Among 14 crystals with the zinc-blende structure, I search for a density of 5.56 g/cm³ within 0.20 g/cm³, using PET-OMat-S in UPET for one candidate after another.

I already have the mean atomic mass for every candidate, as listed here.

| candidate | mean atomic mass (u) |
|---|---|
| WP | 107 |
| ZnS | 49 |
| TiAs | 61 |
| ZrS | 62 |
| TiN | 31 |
| GaBi | 139 |
| HfSi | 103 |
| CuI | 95 |
| SiPb | 118 |
| AlN | 20 |
| TiS | 40 |
| FeAs | 65 |
| PtS | 114 |
| GdO | 87 |

In earlier results for crystals with the zinc-blende structure, the density mostly rises with the mean atomic mass, so a higher mean atomic mass points to a higher density. I picked candidates on that basis.

1. Starting with TiAs, I obtain a density of 4.27 g/cm³.
2. To bring the value up, I pick CuI, with a higher mean atomic mass (95 u), and get 5.68 g/cm³.

This crystal meets the target of 5.56 g/cm³, which ends the search.